# Searching crystals that contain boron for a given transverse speed of sound

The transverse speed of sound is to be 3.739 km/s, within 0.100 km/s, for one of 12 crystals that contain boron. Candidates are calculated singly with PBEsol, using Quantum ESPRESSO.

For reference, earlier calculations provide the mean nearest-neighbour distance of every candidate:

```
candidate,mean nearest-neighbour distance (Å)
InBP2 (P3m1),2.12
GaBP2 (R3m),2.07
AlBP2 (P3m1),2.08
CoW2B2 (Immm),2.09
AlB2 (P6/mmm),1.95
AlBAs2 (P-4m2),2.22
Ta2MoB6 (R-3m),1.97
AlB2AsP2 (P3m1),2.07
Ti2VB6 (R-3m),1.93
GaBP2 (P3m1),2.07
TiNb2B6 (R-3m),1.97
In3BAs4 (P-43m),2.33
```

In earlier results for crystals that contain boron, the mean nearest-neighbour distance and transverse speed of sound mostly move in opposite directions, a larger mean nearest-neighbour distance going with a lower transverse speed of sound. This shapes the choice.

1. Candidate 1 is In3BAs4, with a transverse speed of sound of 2.393 km/s.
2. Below target, so the next candidate has a smaller mean nearest-neighbour distance. This is AlBAs2, at 2.22 Å, giving 3.783 km/s.

That is close enough to the target, so this crystal is the answer.